We screen 17 crystals that contain oxygen for a density of 4.232 g/cm³, allowing 0.100 g/cm³, with sequential PBEsol calculations in the unnamed plane-wave code. All candidates come with a known mean atomic mass, given in the following table.

```json
[
  {"candidate": "Ba3MgO", "structure": "Pm-3m", "mean atomic mass (u)": 90.46},
  {"candidate": "NbInO4", "structure": "P2/c", "mean atomic mass (u)": 45.29},
  {"candidate": "Li5In3O4", "structure": "C2/m", "mean atomic mass (u)": 36.93},
  {"candidate": "Y2AlGaO6", "structure": "R3", "mean atomic mass (u)": 37.05},
  {"candidate": "Nb3WO8", "structure": "Cmmm", "mean atomic mass (u)": 49.21},
  {"candidate": "KHf2BiO6", "structure": "I-42m", "mean atomic mass (u)": 70.11},
  {"candidate": "Zr2NbVO8", "structure": "I-4", "mean atomic mass (u)": 37.86},
  {"candidate": "Ca5Zn2O7", "structure": "C2/m", "mean atomic mass (u)": 31.65},
  {"candidate": "Zr3SnO8", "structure": "Pm-3m", "mean atomic mass (u)": 43.36},
  {"candidate": "Y2MnNiO6", "structure": "P-6m2", "mean atomic mass (u)": 38.74},
  {"candidate": "CoO", "structure": "rock salt", "mean atomic mass (u)": 37.47},
  {"candidate": "K2TaBiO6", "structure": "Fm-3m", "mean atomic mass (u)": 56.41},
  {"candidate": "FeSbO4", "structure": "Cmmm", "mean atomic mass (u)": 40.27},
  {"candidate": "RbLiTaNbO6", "structure": "R3m", "mean atomic mass (u)": 46.23},
  {"candidate": "CaGe2Sn3O6", "structure": "Cm", "mean atomic mass (u)": 53.12},
  {"candidate": "LaTaO4", "structure": "Pbca", "mean atomic mass (u)": 63.98},
  {"candidate": "SrCaGe2O6", "structure": "P4/mmm", "mean atomic mass (u)": 36.90}
]
```

The choice follows a trend from earlier results: among crystals that contain oxygen, a higher mean atomic mass mostly comes with a higher density.

For SrCaGe2O6, the first candidate, the calculation gives 5.713 g/cm³. Since the result is too high, the next candidate has a lower mean atomic mass. Ca5Zn2O7 (31.65 u) gives 4.221 g/cm³. This crystal fulfils the criterion, which concludes the search.